The question is which biaxial strain in the (001) plane gives Al2InAs2P (I-4m2) a volume per atom of 23.41 Å³, within 0.02 Å³. It is answered by calculations with LDA, carried out in CP2K 2026.2. Calculations are available only at the following settings: -0.75, 0, +0.75 and +1.5 %.

The first run, at 0 %, gives 23.10 Å³. The next run uses +0.75 % and gives 23.26 Å³. This choice follows from the value so far being too low, since stretching a crystal usually gives it more volume. A straight line through the last two runs reaches the target at about +1.45 %. The nearest available setting is +1.5 %, which gives 23.41 Å³. This is within the tolerance, and the search ends after three runs.